**Electron affinity across films that contain tellurium: search for a target value**

This search goes through 10 films that contain tellurium, calculating the electron affinity of each in turn with LDA in CP2K 2026.2, until one reaches 3.91 eV within 0.03 eV. Structures used here were relaxed beforehand with PBE. Earlier calculations give the band gap of each candidate:

```
candidate         crystal structure                    film  band gap (eV)
CdPbTeSe(11-20)                 R3m                   8.7 Å           1.54
Ge2Sb2Te5(010)                   Cm                  12.2 Å           0.50
BiSb3Te4Se2(010)                 Cm                   8.4 Å           0.89
MgTe(10-10)                wurtzite                  12.0 Å           2.23
MgHg2Te2Se(100)               I-4m2                   4.6 Å           1.28
Al2TeC(11-20)                     –  7 Å, Te at the surface           0.75
P2Te3(010)                     Pnma                   5.8 Å           0.31
Zn3Cd2TeSe4(100)               Imm2                   8.5 Å           1.33
Cd3TeSeS(010)                    Cm                   6.6 Å           1.46
Sc2GeTe3Se(100)                Imm2                  14.5 Å           0.51
```

Among films that contain tellurium, earlier results show that a larger band gap mostly goes with a smaller electron affinity, and the choice follows this.

For Sc2GeTe3Se(100), the first candidate, the electron affinity is 4.58 eV. With the value too high, MgTe(10-10) is tried next for its larger band gap of 2.23 eV. Result: 3.92 eV. That matches the target of 3.91 eV, so this is the crystal the search was looking for. Total: two runs.